The biaxial strain in the (0001) plane at which GaBP2 (P3m1) reaches a target phonon-limited hole mobility at 300 K

Calculations with PBEsol in Quantum ESPRESSO 7.5 were used to find the biaxial strain in the (0001) plane at which GaBP2 (P3m1) has a phonon-limited hole mobility at 300 K of 458.4 cm²/(V s), within 9.0 cm²/(V s). The mobility also draws on other calculations: HSE06 bands from VASP, and GGA electron–phonon couplings from Quantum ESPRESSO. The calculations are limited to 0, +1, +2 and +3 %.

At 0 %, the first calculation gave 634.3 cm²/(V s). The search began at an extreme setting. That run gave a value above the target. All remaining candidates therefore lie on one side. The next run, at +2 %, gives 508.5 cm²/(V s). Drawing a straight line through the last two results gives about +2.8 % for the target. The closest setting available, +3 %, gave 456.2 cm²/(V s). This lies within the tolerance of the target value. No further runs are needed.